**Searching crystals of three elements for a given effective hole mass**

Which of 10 crystals of three elements has an effective hole mass of 1.2 mₑ, within 0.1 mₑ? I calculate the effective hole mass with AM05 in VASP 6.6.1, one candidate at a time. The geometries were fixed in advance by a relaxation with r2SCAN, and these calculations used them as they were.

I start from the band gap of each candidate, known from earlier calculations:

| candidate | structure | band gap (eV) |
|---|---|---|
| Ga2HgSe4 | I-4 | 0.98 |
| Au3PS3 | R3c | 1.68 |
| Ag3PS3 | R3c | 1.20 |
| LaTaO4 | P2_1/c | 2.75 |
| Si8Ge7C | C2 | 0.31 |
| Li3SbS4 | I-43m | 1.89 |
| LuYO3 | C2/m | 4.10 |
| TlAgS | Pnma | 0.40 |
| HfSnS4 | Imma | 0.38 |
| Cu3PS3 | R3c | 1.16 |

Earlier results for crystals of three elements show that those with a larger band gap mostly have a larger effective hole mass. I use this to guide my choice. For Cu3PS3, the first crystal I calculate, the result is 0.6 mₑ. Since the value is too low, I choose a crystal with a larger band gap, namely LaTaO4 at 2.75 eV. Its result is 2.2 mₑ. If I draw a straight line through the last two results, the target falls at a band gap of about 1.76 eV. The closest remaining candidate is Au3PS3, at 1.68 eV, and it yields 1.2 mₑ. That matches the target of 1.2 mₑ, and I stop after three runs.